The aim is to establish the biaxial strain in the (110) plane for which the minimum direct gap of Ga3SbP2 (I-4m2) lies within 0.01 eV of 0.44 eV. To this end, runs at several settings were made with PBEsol in Quantum ESPRESSO 7.5. It should be understood that results can be obtained solely at -4.5, -3, -1.5 and 0 %.

The first run, at −1.5 %, gives 0.40 eV. The value falls short of the target. One run alone does not indicate the direction of change, so a further run follows at −4.5 %, giving 0.17 eV. As the previous change moved the result away from the target, the search turns to the other side, to 0 %. The value there is 0.44 eV. The deviation from the target is within the tolerance, and the search ends here.